The task: among 9 crystals of space group Pmn2_1 that contain boron, find one with a minimum optical phonon frequency of 132 cm⁻¹, within 4 cm⁻¹. Each candidate is calculated in turn with PET-OMat-S in UPET. The bulk modulus of every candidate is known from earlier calculations. Here they are.

<table>
<tr><th>candidate</th><th>bulk modulus (GPa)</th></tr>
<tr><td>CaMgB8</td><td>149.3</td></tr>
<tr><td>NiPdB2</td><td>200.7</td></tr>
<tr><td>HgGeB2C</td><td>83.8</td></tr>
<tr><td>CoPdB2</td><td>236.5</td></tr>
<tr><td>ScTaB2</td><td>185.5</td></tr>
<tr><td>FeCoB2</td><td>274.8</td></tr>
<tr><td>ZnGeB2C</td><td>96.4</td></tr>
<tr><td>CdGeB2C</td><td>89.5</td></tr>
<tr><td>CrFeBAs</td><td>154.5</td></tr>
</table>

The choice is guided by earlier results. In crystals of space group Pmn2_1 that contain boron, a higher bulk modulus mostly comes with a higher minimum optical phonon frequency.

1. First up: FeCoB2, with a minimum optical phonon frequency of 189 cm⁻¹.
2. Too high. We move to a lower bulk modulus and pick NiPdB2 (200.7 GPa). The result is 115 cm⁻¹.
3. Draw a straight line through the last two results. It reaches the target near a bulk modulus of 217.7 GPa. The closest remaining candidate is CoPdB2 (236.5 GPa), which gives 132 cm⁻¹.

Close enough. This is the crystal with a result near 132 cm⁻¹, and no more candidates are needed.